This section describes a search among 10 crystals that contain gadolinium for a shear modulus of 41.08 GPa (tolerance 2.00 GPa). Candidates were calculated sequentially with SevenNet-l3i5 in SevenNet. For reference, the values of mean nearest-neighbour distance obtained in earlier calculations are summarised below for all candidates.

| candidate | structure | mean nearest-neighbour distance (Å) |
|---|---|---|
| GdAgPb | P6_3/mmc | 3.02 |
| Gd2SeO | R-3m | 2.62 |
| Gd4LuSc3O12 | P-1 | 2.15 |
| Gd2PSe | R-3m | 2.87 |
| GdSb | rock salt | 3.14 |
| Gd2LuScO6 | P2_1/c | 2.16 |
| Gd8Se3SO8 | P-3m1 | 2.45 |
| LaGdCuO4 | Cmcm | 2.17 |
| KGdRu2O6 | P4/mmm | 2.12 |
| GdNbSe4 | C2/c | 2.59 |

For crystals that contain gadolinium, earlier calculations indicate that the shear modulus is mostly lower where the mean nearest-neighbour distance is larger. This relation informed the order in which candidates were examined.

We began with Gd4LuSc3O12, obtaining a shear modulus of 71.75 GPa.

This is too high, so a crystal with a larger mean nearest-neighbour distance was chosen next: Gd2PSe, with a mean nearest-neighbour distance of 2.87 Å. It gives 41.17 GPa.

This is the crystal sought, identified after two runs.